I looked for the strain along [010] under uniaxial stress at which the density of TiTa2VC4 (C2/m) reaches 10.32 g/cm³, within 0.01 g/cm³, by calculating it with PBEsol in VASP. Only -2, -1, 0, +1 and +2 % can be used as settings.

The first run, at -1 %, gives 10.42 g/cm³. The value so far is too high. Since stretching a crystal usually lowers its density, I moved to 0 %, which gave 10.37 g/cm³. A straight line through the last two runs reaches the target at about +1.0 %. The nearest available setting is +1 %, which gives 10.31 g/cm³. That is close enough to the target of 10.32 g/cm³, and no further runs were needed.